**Volume per atom among crystals of space group Pm that contain phosphorus**

This entry seeks, among 12 crystals of space group Pm that contain phosphorus, one with a volume per atom of 20.90 Å³, within 0.40 Å³. The volume per atom is calculated for one candidate at a time with PET-MAD-S 1.6 in UPET.

Known values of mean atomic mass for all candidates are listed below.

| candidate | mean atomic mass (u) |
|---|---|
| Ga6Sb3As2P | 80.37 |
| Si5GeP8 | 32.92 |
| Al2In2Sb2AsP | 79.13 |
| GaIn3P4 | 67.26 |
| GaSbAsP | 74.34 |
| In4BiSbP2 | 106.50 |
| In6Sb3As2P | 102.92 |
| Al4Ga4SbP7 | 45.34 |
| AlIn5As5P | 83.89 |
| Al2Ga2AsP3 | 45.16 |
| AlGa3In4PN7 | 51.53 |
| Al6Sb3As2P | 59.00 |

Earlier results for crystals of space group Pm that contain phosphorus show that those with a higher mean atomic mass mostly have a larger volume per atom. This guides the choice among the candidates.

The search opens with Al6Sb3As2P, whose volume per atom comes out as 25.64 Å³.

Too high a value calls for a lower mean atomic mass. The candidate Si5GeP8, with 32.92 u, is calculated next and gives 20.63 Å³.

The search ends here, since this crystal meets the target of 20.90 Å³.